My goal was a Drude plasma energy of 6.793 eV for Li (bcc), within 0.010 eV, by adjusting the pressure. I did the calculations in ABINIT at the PBEsol level. I can't choose the setting freely. The runs can be done at 0, 0.5, 1 and 2 GPa and at no other values.

The first calculation was at 0 GPa. It came out at 6.720 eV. The value from my first run was too low, and that run had used the last setting available in that direction. That left one side only, so I tried 0.5 GPa and got 6.796 eV. This is close enough to 6.793 eV, and the search ended with that run.